To find a crystal with an effective electron mass of 0.088 mₑ (tolerance 0.010 mₑ) among 12 crystals of two elements, we calculated candidates individually with PBE in VASP.

As a starting point, the following table gives the minimum direct gap of each candidate from earlier calculations.

\begin{tabular}{lr}
\hline
candidate & minimum direct gap (eV) \\
\hline
KI (CsCl type) & 3.6 \\
BeS (wurtzite) & 5.1 \\
TeSe2 (P4\_32\_12) & 0.9 \\
MgTe (zinc blende) & 2.3 \\
Ta2S5 (Pbam) & 0.6 \\
Cs3Sb (Fm-3m) & 1.0 \\
SnO2 (P4\_2/mnm) & 0.6 \\
ZrO2 (I4\_1/amd) & 4.1 \\
CdF2 (Pbcn) & 3.0 \\
MgCl2 (rutile) & 4.5 \\
Rb3Sb (Fm-3m) & 0.5 \\
SnO2 (P4\_2/nmc) & 0.8 \\
\hline
\end{tabular}

Among crystals of two elements, a larger minimum direct gap has mostly gone with a larger effective electron mass in earlier results. The search was guided by this relation.

We began with BeS, whose effective electron mass comes out as 0.427 mₑ. Being too high, the value calls for a smaller minimum direct gap. For Cs3Sb, with 1.0 eV, the result is 0.147 mₑ. With the value above the target, we turned to Rb3Sb, whose minimum direct gap is smaller at 0.5 eV, giving 0.093 mₑ. This crystal is therefore the one sought, and the search ended after three runs.